# Locating a crystal with a given surface energy among films with (11-20) faces

Here, 12 films with (11-20) faces are candidates. One of them should have a surface energy of 0.37 J/m², within 0.04 J/m². The candidates are calculated one by one with MACE-MPA-0+D3(BJ), using MACE. For each candidate, mean nearest-neighbour distance has already been calculated. The results are given in the table.

```
candidate,crystal structure,film,mean nearest-neighbour distance (Å)
Al2InP2N(11-20),P3m1,7.5 Å,2.156
GaInP2(11-20),P3m1,6.0 Å,2.386
Ga4CdSb4S(11-20),R3m,6.4 Å,2.551
ZnGeN2(11-20),R3m,8.0 Å,1.862
MnCdSe2(11-20),R3m,8.6 Å,2.529
GaAlSb2(11-20),R3m,8.8 Å,2.642
Al3P2N(11-20),P3m1,7.2 Å,2.086
TiO2(11-20),P6_222,9.5 Å,1.835
YScInN3(11-20),P3m1,10.0 Å,2.193
LuGaO3(11-20),R3c,10.8 Å,1.942
ZnTe(11-20),wurtzite,6.5 Å,2.610
CsNiCl3(11-20),P6_3/mmc,10.6 Å,2.599
```

Among films with (11-20) faces, a larger mean nearest-neighbour distance has mostly been found together with a lower surface energy. The choice of candidates is guided by this.

A first calculation is made for ZnGeN2(11-20). It gives 1.43 J/m². The value is too high. The next candidate, GaInP2(11-20), has a larger mean nearest-neighbour distance (2.386 Å). For it, 0.75 J/m² is obtained. Too high a value is found. Next comes ZnTe(11-20), whose mean nearest-neighbour distance is larger, at 2.610 Å. The result is 0.38 J/m². The crystal sought has therefore been found.